At what pressure does the minimum direct gap of Mg4CdO5 (Immm) come to 3.045 eV, within 0.010 eV? Calculations with PBEsol in VASP answer this. The runs are restricted to 0, 2, 4 and 8 GPa.

A first calculation at 4 GPa yields 2.911 eV.

To learn which way raises the value, which is too low, a second run at 0 GPa follows, with 2.766 eV.

A linear estimate places the target at about 7.7 GPa. The run at the nearest setting, 8 GPa, yields 3.046 eV.

The result matches the target of 3.045 eV within the tolerance, so the search ends after three runs.